## Search among crystals of space group I4_1/amd that contain oxygen for a given volume per atom

Which of these 8 crystals of space group I4_1/amd that contain oxygen reaches a volume per atom of 14.301 Å³ within 0.200 Å³? Running them in turn with PBEsol in ABINIT 10.8.3. Candidates and their mean atomic mass, known in advance:

```
candidate  mean atomic mass (u)
GeO2                       34.9
SrCu2O2                    49.3
TiO2                       26.6
HfO2                       70.2
LiTiO2                     21.7
CeO2                       57.4
LiLuO2                     53.5
ZrO2                       41.1
```

Earlier results on crystals of space group I4_1/amd that contain oxygen: mean atomic mass and volume per atom mostly rise together. A higher mean atomic mass usually means a larger volume per atom. This guides which candidate to try. GeO2 first. Result: 10.495 Å³. This is below the target, so a crystal with a higher mean atomic mass is next: CeO2, with 57.4 u. It gives 18.014 Å³. Linear estimate for mean atomic mass: 46.3 u. SrCu2O2 is closest among those left, with 49.3 u. Value 14.271 Å³. This is the crystal we were looking for. The search ends.